Let's search 13 crystals of space group I4/m that contain ruthenium for one whose density comes to 18.939 g/cm³, within 0.200 g/cm³, calculating one candidate at a time with SevenNet-0 in SevenNet. For every candidate, we already know the mean atomic mass, listed here:

| candidate | mean atomic mass (u) |
|---|---|
| Ca2ZrRuO6 | 36.84 |
| ZrRuPb2O6 | 70.27 |
| Sr2TiRuO6 | 42.02 |
| La2AlRuO6 | 50.19 |
| Ca2RuSnO6 | 39.59 |
| RuSnPb2O6 | 73.02 |
| Na4RuO4 | 28.56 |
| Sr2ZrRuO6 | 46.35 |
| Sr2NbRuO6 | 46.52 |
| Sr2LiRuO6 | 37.92 |
| Ni2Pt12Ru | 170.63 |
| Sr2HfRuO6 | 55.08 |
| Sr2RuSnO6 | 49.10 |

Because earlier results for crystals of space group I4/m that contain ruthenium show a higher mean atomic mass mostly paired with a higher density, the mean atomic mass guides which candidate to try.

The first candidate is Sr2HfRuO6, and it gives 6.913 g/cm³. This undershoots. The search turns to Ni2Pt12Ru, whose mean atomic mass is higher at 170.63 u. The result is 18.916 g/cm³. That matches 18.939 g/cm³, so the search ends here after two runs.